Which pressure brings the shortest interatomic distance of ZnAu (CsCl type) to 2.709 Å, within 0.002 Å? PBEsol calculations in the unnamed plane-wave code give the answer. Settings are limited to -1, 0, 1.5, 3 and 5 GPa.

At 3 GPa, the first run gives 2.692 Å.
The value so far is too low. Since pressure usually brings the atoms closer together, the next run uses 0 GPa, which gives 2.709 Å.
That is close enough to the target of 2.709 Å, and the search stops after two runs.